We look for the biaxial strain in the (0001) plane that gives GaInP2 (P3m1) a volume per atom of 23.361 Å³, to within 0.100 Å³, using MACE-MPA-0 in MACE 0.3.16. The setup allows runs at -3, -1.5, 0, +1.5 and +3 % and at no other settings.

We start at 0 % and get 23.876 Å³. We know that stretching a crystal usually gives it more volume. With the value too high, the next setting is −1.5 %, and it returns 23.359 Å³.

This is within the tolerance, so the search stops here. An interpolation between the runs puts an exact 23.361 Å³ near −1.49 %.